Here 9 films with (100) faces that contain tungsten are searched for a surface energy of 2.8 J/m², within 0.1 J/m², with one candidate at a time calculated by PBEsol in the unnamed code.

Listed below is the mean nearest-neighbour distance of each candidate, taken from earlier calculations.

| candidate | crystal structure | film | mean nearest-neighbour distance (Å) |
|---|---|---|---|
| MnCo2WP2(100) | Pmn2_1 | 5.3 Å | 2.2467 |
| WSiO4(100) | Cmmm | 12.7 Å | 1.8176 |
| Zr2WSi2(100) | P4/mbm | 13.3 Å | 2.5608 |
| W2MoSi6(100) | C2/m | 3.9 Å | 2.4401 |
| TaW2Si6(100) | C2/m | 7.9 Å | 2.5491 |
| VW3Si6Ge2(100) | C2/m | 3.9 Å | 2.4678 |
| Ta2NbW5(100) | I4/mmm | 4.5 Å | 2.6204 |
| Ta8W(100) | I4/mmm | 4.9 Å | 2.6972 |
| WMo5(100) | P2/m | 5.4 Å | 2.5118 |

Earlier results for films with (100) faces that contain tungsten show that those with a larger mean nearest-neighbour distance mostly have a higher surface energy, which guides the choice among these candidates.

For VW3Si6Ge2(100), the first candidate, the result is 2.2 J/m². With the result below the target, Ta8W(100) is chosen for its larger mean nearest-neighbour distance of 2.6972 Å. It gives 2.8 J/m². The crystal thus meets the target within the tolerance, and the search ended.